SevenNet-l3i5 calculations in SevenNet are used to identify, among 10 crystals that contain ruthenium, a crystal whose density equals 10.19 g/cm³ within 0.30 g/cm³. One candidate is calculated at a time.

The table below lists the previously known mean atomic mass of each candidate.

```
candidate            mean atomic mass (u)
CaRuSO2 (P4/mmm)                     41.0
PtRu3 (R-3m)                        124.6
Ga2Ru (P4/mmm)                       80.2
TiNb3Ru5W (Pm)                      101.6
Ce2AlRuO6 (P4/mmm)                   50.4
NiPtRu2 (P4/mmm)                    114.0
MnRuGe (P6_3/mmc)                    76.2
Al6NiRh3IrRu (Fmmm)                  68.6
Ru4SiGe (P-6m2)                      84.2
NiPtRu2Si8 (R3m)                     56.7
```

Candidates are selected on the basis that, for crystals that contain ruthenium, earlier results mostly link a higher mean atomic mass with a higher density.

A value of 14.36 g/cm³ is obtained for PtRu3, the first candidate. Since this result is too high, a crystal with a lower mean atomic mass is selected next: Ru4SiGe, with 84.2 u, which gives 10.19 g/cm³. The target of 10.19 g/cm³ is thus met by this crystal, and no further candidates were examined.